Choice of a crystal with a prescribed minimum direct gap from crystals that contain antimony

Which of 10 crystals that contain antimony comes to a minimum direct gap of 0.14 eV, within 0.03 eV? Calculations with LDA in PySCF, made one candidate at a time, answer this. The structures used here had previously been relaxed with rev-vdW-DF2.

For all candidates the mean atomic mass is known beforehand, as shown here.

| candidate | structure | mean atomic mass (u) |
|---|---|---|
| Sn2SbS2Cl3 | Cmc2_1 | 66.21 |
| GeSb2Te3S | R3m | 104.43 |
| GeSb2S4 | R3m | 63.48 |
| GeBiSb3Te7 | P3m1 | 128.34 |
| ScGe2SbTe5 | P3m1 | 105.55 |
| Sn2SbS2Br3 | Cmc2_1 | 82.88 |
| Ge2SbAsTe5 | P3m1 | 108.88 |
| Ge2SbAsSe5 | P3m1 | 81.87 |
| ScGe2SbSe5 | P3m1 | 78.54 |
| ScGe2SbS5 | P3m1 | 52.48 |

Earlier results show a tendency among crystals that contain antimony: a higher mean atomic mass mostly goes with a smaller minimum direct gap. This served as a guide for the choice.

I began with ScGe2SbTe5, which gave 0.40 eV. The value was too high. GeBiSb3Te7 has a higher mean atomic mass (128.34 u) and gave 0.16 eV. That places the crystal within the tolerance, and the search among the candidates ended there.